For HgTe (P3_221), the question was at which biaxial strain in the (0001) plane its minimum direct gap would equal 1.23 eV, within 0.01 eV. It was answered with G0W0@PBE calculations run in ABINIT 10.8.3. Before these calculations, all structures were relaxed with PBE. The settings open to the runs were limited to -0.5, 0, +0.5 and +1 %.

The first calculation was done at 0 % and gave 1.26 eV. The result lay above the target, and a second point was needed to find the direction. At -0.5 % the value was 1.23 eV. That value was close enough to 1.23 eV, and the search stopped there, having taken two runs.